Calculations with LDA in VASP, one candidate at a time, are to find which of 13 films that contain magnesium has an ionisation energy of 4.96 eV within 0.10 eV. Structural relaxation had been carried out separately, with PBE. The band gap of each candidate, known from earlier calculations, is listed below.

| candidate | crystal structure | film | band gap (eV) |
|---|---|---|---|
| SrMg2N2(11-20) | P-3m1 | 3.6 Å | 0.5 |
| MgBe3O4(11-20) | P3m1 | 7.2 Å | 3.9 |
| Mg2AsI(11-20) | R3m | 8.8 Å | 1.2 |
| MgSn2O3(010) | P2_1/m | 6.0 Å | 1.4 |
| MgSiO3(11-20) | R3c | 9.8 Å | 3.3 |
| MgSnO3(11-20) | R-3 | 10.7 Å | 1.2 |
| CaMg2Bi2(11-20) | P-3m1 | 7.2 Å | 0.4 |
| Mg2Sn2As3(11-20) | R3m | 8.1 Å | 0.4 |
| Na4MgTe2Cl2(100) | I4/mmm | 5.9 Å | 1.9 |
| MgGeO3(001) | C2/m | 17.8 Å | 2.4 |
| MgSiN2(100) | Pna2_1 | 5.3 Å | 2.3 |
| MgTe(110) | zinc blende | 16.1 Å | 2.3 |
| CaMg2BiAs(11-20) | – | 10 Å, As at the surface | 0.6 |

Since earlier results for films that contain magnesium mostly pair a larger band gap with a higher ionisation energy, the search is steered accordingly.

First, MgSiN2(100) is calculated, giving 5.12 eV. Since the result is too high, Na4MgTe2Cl2(100) is taken next, with its smaller band gap of 1.9 eV. It gives 4.95 eV. This crystal matches the target, and the search ends here.